**The volume per atom of Li (bcc) as a function of pressure**

The question here is which pressure gives Li (bcc) a volume per atom of 19.101 Å³, within 0.200 Å³, and we settled it with PBE calculations in GPAW 26.7.0. The available runs are restricted to 0, 1, 2 and 4 GPa, and intermediate settings were not computed.

At 0 GPa, the starting point, the result is 20.302 Å³.

The value so far is too high, and since pressure lowers the volume per atom, the next run moved to 1 GPa, which gave 19.047 Å³. With this the target of 19.101 Å³ is met within the tolerance, and the search is complete.